### The effective electron mass of crystals that contain nitrogen and the choice of a candidate

Among 8 crystals that contain nitrogen, a crystal is sought whose effective electron mass is 0.86 mₑ, within 0.01 mₑ. Each candidate is calculated in turn with revPBE, using FLEUR. The crystal structures had been relaxed beforehand with a different method, PBE. Values of band gap from prior calculations are available for all candidates:

```
candidate  structure  band gap (eV)
MgSnN2         P-4m2          0.811
YScAlN3         C2/c          0.636
Sc3InN4         Cmmm          0.830
ScAlIn2N4       P2/m          0.781
BaZnNF        P4/nmm          1.619
Sc3InN4         C2/m          1.029
GaN         wurtzite          1.768
InB3N4         P-43m          3.432
```

Earlier results for crystals that contain nitrogen show that those with a larger band gap mostly have a larger effective electron mass. This guides the choice of candidates.

First, BaZnNF is calculated, giving 0.33 mₑ.

The result falls short of the target, so the search turns to a larger band gap. With InB3N4, whose band gap is 3.432 eV, the value is 0.86 mₑ.

With the target at 0.86 mₑ, this result is close enough, and the search concludes with this crystal.